We screened 9 crystals that contain tellurium for a Fermi velocity of 4.8 ×10⁵ m/s, within 0.2 ×10⁵ m/s, by calculating one candidate at a time with optB86b-vdW in VASP. The calculations were carried out on structures relaxed with PBE+D3(BJ).

The table below gives the known mean atomic mass of each candidate.

```
candidate          mean atomic mass (u)
HfTeS (P3m1)                      112.7
PtTe (NiAs type)                  161.3
Cu2TeS (P4mm)                      71.7
PtTe (rock salt)                  161.3
NbTe2 (CdI2 type)                 116.0
ZrTeSe (P3m1)                      99.3
NbTeS (R3m)                        84.2
PtTe (R-3m)                       161.3
VTe2 (CdI2 type)                  102.0
```

For crystals that contain tellurium, earlier results indicated that the Fermi velocity was mostly higher when the mean atomic mass was higher. The choice of candidates followed this trend.

The calculation for HfTeS, the first candidate, yielded 3.9 ×10⁵ m/s. The value lay below the target, and the search moved to a higher mean atomic mass. The candidate NbTe2, with a mean atomic mass of 116.0 u, gave 4.7 ×10⁵ m/s. This crystal was accordingly the one sought, and no further candidates were examined after two runs.